The target is a volume per atom of 10.501 Å³ for CaTi4Cu3O12 (Im-3), within 0.020 Å³. The corresponding biaxial strain in the (001) plane is located by a sequence of PBE calculations in VASP. Runs can be performed at -0.75, 0, +0.75 and +1.5 % and at no other settings.

At 0 %, the first calculation yields 10.381 Å³. The current value is too low. It is known that stretching a crystal usually gives it more volume. The search therefore moves to +1.5 %, which yields 10.595 Å³. The straight line through the two most recent results meets the target at roughly +0.84 %. At +0.75 %, the nearest setting that can be used, the calculation gives 10.487 Å³. With 10.487 Å³ at +0.75 %, the target of 10.501 Å³ is met, after three runs.